We searched for the strain along [0001] under uniaxial stress that brings the transverse strain of GdAlGa2O6 (R3) to -0.28 % within 0.03 %, calculating each setting with PBEsol in VASP 6.6.1. The available runs are restricted to -1.5, -0.75, +0.75 and +1.5 %, and intermediate settings were not computed.

A first calculation at -1.5 % yields 0.31 %. Given that a crystal that is stretched in one direction usually shrinks across it, a value that is too high points toward +0.75 %, and the run there gave -0.15 %. A linear estimate from the last two runs points to about +1.39 %. We used +1.5 %, as near to this as possible, and found -0.29 %. The target, -0.28 %, is thus reached within the tolerance after three runs, and the search ends.